For ZrTiO4 (R-3m) we search for the pressure that gives a volume per atom of 9.997 Å³ within 0.040 Å³. Each run is a PET-OMat-S calculation in UPET. Only 0, 5, 10 and 20 GPa are available as settings for a run.

At 0 GPa the result is 10.321 Å³. Our last value was too high, and since pressure lowers the volume per atom, we know where to look next. The run at 10 GPa gives 9.925 Å³. Since the results at 0 GPa and 10 GPa bracket the target, we pick 5 GPa, which lies between them, and get 10.113 Å³. We stop here with no setting that works. The results for 5 GPa and 10 GPa lie on either side of 9.997 Å³, and these two settings are next to each other, so there is nothing in between to try. Neither is within the tolerance. The closest is 10 GPa, giving 9.925 Å³, and a straight line between the two results crosses the target at about 8.1 GPa.

All runs from the steps above are gathered here in order of execution.

```
pressure (GPa)	volume per atom (Å³)
0	10.321
10	9.925
5	10.113
```